We look for the shear strain ε_xy that brings the energy above the undeformed crystal of CdSe (zinc blende) to 0.6 meV/atom, with a tolerance of 0.1 meV/atom, using LDA calculations in the unnamed plane-wave code. Calculations can only be run at the following settings: +0.86, +1.14, +1.43, +1.71 and +2 %.

We start at +2 %, which gives 3.3 meV/atom.

The value so far is too high. Since the energy rises as the crystal is deformed further, the next setting should be +1.43 %, which gives 1.7 meV/atom.

That moved the value the right way, though not far enough. Going further, to +0.86 %, gives 0.6 meV/atom.

As this falls within the tolerance, we stop the search, having made three runs in total.